Sifting through point defects in crystals that contain gallium in pursuit of a given substitution energy

We look for a crystal with a substitution energy of 1.689 eV, within 0.100 eV, among 11 point defects in crystals that contain gallium, calculating one candidate after another with PET-OMat-S in UPET 0.3.1.

For each candidate, the change in volume per atom has already been calculated. Those values are as follows.

| candidate | crystal structure | defect | change in volume (%) |
|---|---|---|---|
| AlGaAsN | Pmm2 | C-doped, cell of 32 atoms | 0.237 |
| GaCuSe2 | P3m1 | Zn-doped, cell of 36 atoms | -0.613 |
| Nb6AlGa | Pm-3 | Pb-doped, cell of 32 atoms | 1.464 |
| Al3Ga2InAs6 | Pm | Zn-doped, cell of 24 atoms | -0.286 |
| MgGa2SiN4 | I-42m | Cd-doped, cell of 40 atoms | 2.132 |
| YGa3N4 | P-43m | Zn-doped, cell of 32 atoms | -2.751 |
| AlGaO3 | Cm | Ti-doped, cell of 30 atoms | 1.467 |
| Sc3GaO6 | R-3 | Zr-doped, cell of 40 atoms | 0.154 |
| Ga6In2Sb3As5 | P3m1 | P-doped, cell of 48 atoms | -0.547 |
| GaAlN2 | P3m1 | Si-doped, cell of 48 atoms | 3.274 |
| Al3GaInAs5 | R3m | Sn-doped, cell of 40 atoms | 0.156 |

For point defects in crystals that contain gallium, past results indicate that the change in volume per atom and the substitution energy tend to rise together. A larger change in volume per atom therefore points to a higher substitution energy, which informs the next choice. First up is Si-doped GaAlN2: its substitution energy comes out at 6.193 eV. To bring the value down, the next choice has a smaller change in volume per atom: P-doped Ga6In2Sb3As5, at -0.547 %, giving 0.030 eV. From the last two results, the linear estimate is a change in volume per atom of about 0.482 %. C-doped AlGaAsN comes nearest among those not yet tried, with 0.237 %, and gives 1.758 eV. With 1.758 eV, C-doped AlGaAsN hits the target of 1.689 eV, after three runs in total.